### A search over the strain along [001] under uniaxial stress for a target Fermi velocity in TiMo (Cmmm)

Here I looked for the strain along [001] under uniaxial stress that gives TiMo (Cmmm) a Fermi velocity of 4.650 ×10⁵ m/s, allowing a deviation of 0.020 ×10⁵ m/s. All runs used LDA in SIESTA 5.4.2. One thing to be aware of is that the setting cannot be varied freely. Runs are possible at 0, +1, +2 and +3 % and at no other values.

I started at +2 %, which gives 4.516 ×10⁵ m/s. That lies below the target, and from one run there is no way to know the right direction. So I checked 0 %, and it gives 4.760 ×10⁵ m/s. The last two points, joined by a straight line, hit the target at about +0.9 %. The nearest setting to that is +1 %, which comes out at 4.643 ×10⁵ m/s. Since this is within the tolerance, the search is finished, with three runs in total.